# Selecting from films that contain gallium by band gap

Among 15 films that contain gallium, which reaches a band gap of 1.92 eV to within 0.08 eV? Calculations with the unnamed plane-wave code at the PBEsol level, one crystal at a time, decide it.

Below are the mean nearest-neighbour distances of the candidates, as found in earlier calculations.

| candidate | crystal structure | film | mean nearest-neighbour distance (Å) |
|---|---|---|---|
| AlGaAg2As2I2(100) | C2 | 15.3 Å | 2.50 |
| AlGaInP3(11-20) | P3m1 | 7.9 Å | 2.37 |
| ThGaSi(100) | I-4m2 | 4.2 Å | 2.63 |
| GaN(110) | zinc blende | 11.3 Å | 1.91 |
| AlGa4As3P2(100) | I-4m2 | 3.9 Å | 2.34 |
| Mn2GaCo(110) | F-43m | 4.0 Å | 2.49 |
| GaPt(110) | P2_13 | 3.5 Å | 2.48 |
| SrZnGaPt(11-20) | R3m | 10.9 Å | 2.65 |
| Sr5Al3Ga2Ge5(11-20) | – | 11 Å, Ga at the surface | 2.77 |
| Li2Ga(010) | Cmcm | 18.7 Å | 2.66 |
| AlGa2BAs4(11-20) | P3m1 | 5.8 Å | 2.29 |
| Ga4SbAsP2(11-20) | R3m | 8.0 Å | 2.40 |
| Zn5Ga5Cu3Au2Ir5(100) | – | 10 Å, Au at the surface | 2.57 |
| GaAlN2(100) | P-4m2 | 14.1 Å | 1.89 |
| GaIn3N4(11-20) | R3m | 5.2 Å | 2.01 |

Earlier results show that, for films that contain gallium, the band gap is mostly smaller when the mean nearest-neighbour distance is larger. This guides which candidate comes next.

We start with GaIn3N4(11-20), which gives 0.52 eV. Since the value is too low, we pick GaAlN2(100) with its smaller mean nearest-neighbour distance (1.89 Å) and obtain 2.08 eV. By a straight line through the last two results, the target lies at a mean nearest-neighbour distance of about 1.90 Å. The closest remaining crystal, GaN(110) (1.91 Å), gives 1.55 eV. No untried candidate has a mean nearest-neighbour distance between 1.89 Å and 1.91 Å, the range indicated by the results and the search rule. The search therefore ends after three runs without a match, with GaAlN2(100) closest at 2.08 eV.